Here is how I searched the 11 crystals of space group Pmma for one with a transverse speed of sound of 4.1 km/s, to within 0.1 km/s. Each transverse speed of sound was calculated separately with PET-OMat-S in UPET 0.3.1. Earlier calculations give the mean nearest-neighbour distance for every candidate, and I have collected these in the following table.

```
candidate,mean nearest-neighbour distance (Å)
ZrTiGe2,2.7199
SrGaSi,2.7118
NbPdSi2,2.5438
LuInCo2,2.5467
VWN2,2.1321
LiZnFe2As2,2.4270
HfIrSi2,2.5493
Ni3AuSn4,2.6102
FeRuSi4,2.3565
IrW,2.7364
MnFe2Ni3,2.5144
```

In earlier results for crystals of space group Pmma, the ones with a larger mean nearest-neighbour distance mostly have a lower transverse speed of sound, so I picked candidates with that in mind.

I started with NbPdSi2, whose transverse speed of sound came out at 2.8 km/s. That is too low, so next I took a crystal with a smaller mean nearest-neighbour distance: FeRuSi4, whose mean nearest-neighbour distance is 2.3565 Å. It gave 4.1 km/s. That makes this crystal the one being looked for, and the search stops here.